Screening crystals that contain neodymium for elastic constant C33

Which of 10 crystals that contain neodymium has an elastic constant C33 of 161.92 GPa, within 8.00 GPa? Candidates are calculated one after another with PET-OMat-S in UPET. The table lists the formation energy for each candidate, known from earlier calculations.

```json
[
  {"candidate": "NdFeCuSi3", "structure": "P-6m2", "formation energy (eV/atom)": -0.3709},
  {"candidate": "LaNdBi2", "structure": "R-3m", "formation energy (eV/atom)": -0.9853},
  {"candidate": "LiNd2AgSb4", "structure": "P-4m2", "formation energy (eV/atom)": -0.7775},
  {"candidate": "NdFeAgSi3", "structure": "P-6m2", "formation energy (eV/atom)": -0.2204},
  {"candidate": "NdIrGe3", "structure": "I4mm", "formation energy (eV/atom)": -0.6544},
  {"candidate": "LaNdH6", "structure": "R-3m", "formation energy (eV/atom)": -0.5791},
  {"candidate": "LiNd2AgBi4", "structure": "P-4m2", "formation energy (eV/atom)": -0.5937},
  {"candidate": "NdMo6Te8", "structure": "R-3", "formation energy (eV/atom)": -0.4000},
  {"candidate": "NdSn2Pb", "structure": "P4/mmm", "formation energy (eV/atom)": -0.4517},
  {"candidate": "Nd2GaAu2Bi", "structure": "P-6m2", "formation energy (eV/atom)": -0.6830}
]
```

Among crystals that contain neodymium, a higher formation energy has mostly gone with a higher elastic constant C33 in earlier results, and the search uses this to choose. Starting with NdSn2Pb gives 60.73 GPa. The value is below the target. A candidate with a higher formation energy, NdFeAgSi3 at -0.2204 eV/atom, gives 256.59 GPa. On a straight line through the previous two results, the target falls at a formation energy of about -0.3322 eV/atom. Next is NdFeCuSi3 (-0.3709 eV/atom), giving 291.39 GPa. The rule of thumb fails for NdFeCuSi3, whose result moved away from the target. The search continues with this in mind, as formation energy is not all that matters. Since the result exceeds the target, NdMo6Te8 follows, its formation energy being lower at -0.4000 eV/atom. The result is 161.37 GPa. The search ends here, since this crystal meets the target of 161.92 GPa.